At which share of C replaced by Si does the volume per atom of C (diamond) reach 20.27 Å³, within 0.70 Å³? Calculations with MEAM in LAMMPS answer this. Calculations can be done for 0, 50, 87.5 and 100 % and for no other setting.

A run at 50 % comes first. It gives 10.36 Å³. This lies below the target. A second run at 87.5 % should show which way to go. It yields 17.59 Å³. The last step went the right way but not far enough. The next run goes further, to 100 %. It gives 19.98 Å³. The tolerance is met, so the search ends. It took three runs in total.